# Lattice parameter a of Hf3Ti2Nb2C7 (Imm2) as a function of pressure

Exercise: at which pressure does the lattice parameter a of Hf3Ti2Nb2C7 (Imm2) reach 3.146 Å, within 0.003 Å? We answer this with PBEsol calculations in VASP 6.6.1. Consider only 0, 5, 10 and 20 GPa, since runs at any other setting are not possible here.

The run at 0 GPa returns 3.167 Å. The current result is too high. It is known that pressure usually shortens the lattice parameters. The search therefore moves to 10 GPa, which gives 3.131 Å. Drawing a straight line through the last two results puts the target near 5.8 GPa. The closest setting available is 5 GPa. It gives 3.148 Å. Result: 5 GPa, with 3.148 Å, which is within tolerance of the target 3.146 Å.